To find where the density of Ga3As2P (Cm) comes to 4.785 g/cm³, within 0.004 g/cm³, we vary the strain along [001] under uniaxial stress and calculate each setting with SevenNet-l3i5 in SevenNet 0.13.0. Only the settings -2.4, -1.2, 0, +1.2 and +2.4 % are available for calculation.

The first run, at 0 %, gives 4.762 g/cm³. So far the result is too low, and physics points the way: stretching a crystal usually lowers its density. The search therefore tries -1.2 % and obtains 4.785 g/cm³. This result lies close enough to the target of 4.785 g/cm³, and the search ends after two runs.